**Finding the biaxial strain in the (001) plane that gives YPtSb (half-Heusler) the required volume per atom**

Target: a volume per atom of 23.62 Å³ for YPtSb (half-Heusler), within 0.06 Å³. Setting varied: biaxial strain in the (001) plane. Method: PET-OMat-S in UPET. For this question, the choice is limited to -2, -1, 0, +1 and +2 %, since those are the only settings at which runs are possible.

At 0 %, the result is 24.12 Å³. The current value is too high, and stretching a crystal usually gives it more volume. This points to -2 % as the next setting. The run gives 23.58 Å³. That result is close enough to the target, and the search ends.